Question: which of 9 crystals of space group I2_12_12_1 that contain tellurium has a formation energy of -0.236 eV/atom, within 0.020 eV/atom? The formation energy is calculated for one candidate at a time with PET-OMat-S in UPET.

Each candidate's mean atomic mass is already available:

| candidate | mean atomic mass (u) |
|---|---|
| InAgTeS | 96 |
| InAuTeS | 118 |
| AlCuTeS | 63 |
| ZnSnTeC | 81 |
| ZnHg2Te3 | 142 |
| Zn2HgTe3 | 119 |
| InCuTeS | 85 |
| MgCdTeSe | 86 |
| AlAgTeS | 74 |

The choice of candidate relies on earlier results for crystals of space group I2_12_12_1 that contain tellurium, in which a higher mean atomic mass mostly came with a higher formation energy.

Starting with MgCdTeSe, the formation energy comes out as -0.791 eV/atom.

Since the value is below the target, Zn2HgTe3 follows, with its higher mean atomic mass of 119 u. It gives -0.241 eV/atom.

This crystal is the one sought. Search complete.